# Target band gap for NaLiSn4Cl10 (I422): search over pressure

Calculations with WC in GPAW 26.7.0 are used to determine the pressure at which the band gap of NaLiSn4Cl10 (I422) equals 2.606 eV, within 0.010 eV. The calculations used structures previously relaxed with r2SCAN. Runs can be performed at 0, 2, 4 and 6 GPa, and at no other setting.

Run 1 is made at 0 GPa and gives 2.634 eV. The first run used the extreme setting at one end of the available range, and its value was already too high. Only settings on one side of it could therefore bring the value down, and the next run used 2 GPa, which gave 2.583 eV. The target of 2.606 eV falls between the results for 0 GPa and 2 GPa, which are neighbouring settings. Both results miss it by more than the tolerance. The nearest is 2 GPa, which gives 2.583 eV. On a straight line between the two, the target corresponds to roughly 1.1 GPa.